Selecting from crystals of space group R3m by volume per atom

This section searches 10 crystals of space group R3m for one with a volume per atom of 31.818 Å³, within 0.600 Å³, calculating one candidate at a time with rev-vdW-DF2 in VASP.

Below, each candidate appears with its known mean atomic mass.

```
candidate   mean atomic mass (u)
In2Se3                      93.3
PbSb2Te2S2                 110.0
AlGaAsN                     46.4
AgBiHN                      83.0
Mg4SnTeSe4                  65.9
B2TeC                       40.3
AlBiSb2Te6                 124.5
LaAgNCl                     74.1
AlGaSbAs                    73.3
PbTiO3                      60.6
```

In earlier results for crystals of space group R3m, those with a higher mean atomic mass were mostly the ones with a larger volume per atom. This is used to pick the next candidate. The search begins with Mg4SnTeSe4, which gives 22.992 Å³. For In2Se3, chosen for its higher mean atomic mass of 93.3 u after a result that was too low, the calculation gives 27.894 Å³. Linear estimate from the last two results: a mean atomic mass of about 115.2 u. Nearest among those left is PbSb2Te2S2 with 110.0 u. Its result is 28.087 Å³. Since the result is too low, the next candidate has a higher mean atomic mass. AlBiSb2Te6, with 124.5 u, gives 31.716 Å³. The target of 31.818 Å³ is met within the tolerance by this crystal, and no further candidates are needed.